Using PBE in VASP 6.6.1, we determine the biaxial strain in the (001) plane at which Fe2Co2N (P4/mmm) attains a maximum atomic spin moment of 2.27 μB, to within 0.02 μB. We compute this quantity only at -3.6, -2.4, -1.2 and 0 %.

We start at −3.6 % and obtain 2.08 μB. The search starts at one end of the range, where the value turns out too low. The remaining settings all lie on one side, and the run with −2.4 % returns 2.21 μB. This moves toward the target without reaching it. A further step to −1.2 % gives 2.31 μB. No setting meets the tolerance. The target of 2.27 μB lies between the results for the neighbouring settings −2.4 % and −1.2 %, but neither falls close enough. The closest is −1.2 %, with 2.31 μB, and a straight line between the two results reaches the target at about −1.7 %.